At what strain along [010] under uniaxial stress does the transverse strain of Al5CoNi2Pt2 (C2/m) reach 0.324 %, to within 0.060 %? We answer this with calculations using PBEsol in VASP. Only the settings -1.6, -0.8, +0.8 and +1.6 % are open to calculation, so the search proceeds over this list alone.

Starting at -1.6 %, we find 0.659 %. At this stage the value is too high. It is known that a crystal that is stretched in one direction usually shrinks across it, and so the setting -0.8 % should bring the value closer to the target. The run gives 0.314 %. This falls within the tolerance, and with it the search ends after two runs in all.